The aim is to find the biaxial strain in the (001) plane at which ZrHfTi2S8 (Pm) has a minimum direct gap of 0.394 eV, to within 0.005 eV. The runs use PBE in VASP 6.6.1. These calculations start from structures that had already been relaxed with PBEsol. The settings available for the runs are -3.6, -2.4, -1.2 and 0 %, and no others.

At 0 %, the first result is 0.493 eV. The value from the first run, made at the extreme setting, is too high. With only one direction left, we take -2.4 % next. The result is 0.391 eV. The value lies within the tolerance of the target, so no further runs are needed.